## Search over number of layers for a set band gap in CdCl2 (R-3m)

The target is a band gap of 3.53 eV for CdCl2 (R-3m), with a tolerance of 0.02 eV. The setting varied is number of layers. Each run is a PBE+D3(BJ) calculation in Quantum ESPRESSO 7.5. The settings that can be computed are 1, 2, 3 and 5 layers.

Starting at 1 layer gives a value of 3.93 eV. The search began at the end of the range. That first value was too high. So the remaining settings all lie on one side. Next comes 3 layers, which gives 3.64 eV. Still short of the target, though the last step helped. The search goes on to 5 layers. There the value is 3.53 eV. The search ends here, after three runs. The result is within the tolerance.